At which biaxial strain in its plane does the minimum direct gap of In2SeS (single layer) reach 1.36 eV, within 0.01 eV? PBE calculations in VASP answer this. Only 0, +0.5, +1 and +1.5 % are available as settings for the runs.

The first run, at 0 %, gives 1.60 eV. The run at the extreme setting returns a value above the target. This leaves settings on one side only, and the next candidate there is +1 %. It yields 1.44 eV.

A linear estimate puts the target at about +1.50 %. The closest available setting is +1.5 %, which yields 1.37 eV. This matches the target 1.36 eV within the tolerance, so no further run is needed. The search uses three runs.